Find the pressure at which Cu2O (Pn-3m) has a change in volume per atom of -3.289 %, within 0.300 %. The runs use rigid-ion Morse in LAMMPS 22 Jul 2025. Runs are possible only at 4, 8, 12 and 16 GPa.

Start at 12 GPa: the result is -7.820 %. This is too low, and one run cannot show which way to go, so a second run is made at 4 GPa. It gives -3.166 %. This is within the tolerance, and the search stops here, after two runs.